We want the longitudinal speed of sound of LiScS2 (R-3m) to be 6.295 km/s, within 0.005 km/s. The question is which strain along [1-100] under uniaxial stress gives this. Calculations with PBEsol in Quantum ESPRESSO 7.5 answer it. The runs can be done at 0, +0.75, +1.5 and +2.25 %. No other settings are possible.

At 0 %, the first calculation gives 6.360 km/s. Since the first run sits at the end of the range and gives a value that is too high, only one direction is open. We try +0.75 %. This gives 6.329 km/s. A straight line through the last two runs reaches the target at about +1.57 %. The nearest setting available is +1.5 %. It gives 6.295 km/s. This value is close enough to the target of 6.295 km/s. The search stops here.